Target: a volume per atom of 19.14 Å³ for LiAlS2 (P3m1), within 0.07 Å³, to be reached by adjusting the biaxial strain in the (0001) plane. Runs use PBEsol in VASP. Possible settings: -3, -1.5, 0, +1.5 and +3 % only.

At 0 % the result is 19.50 Å³. Current result too high, and stretching a crystal usually gives it more volume, so the search moves to -3 %. Result: 18.76 Å³.

Following a straight line through the last two runs, about -1.5 % should hit the target. At -1.5 %, the nearest setting available, the result is 19.13 Å³. The search ends with this run, as the result lies within the tolerance.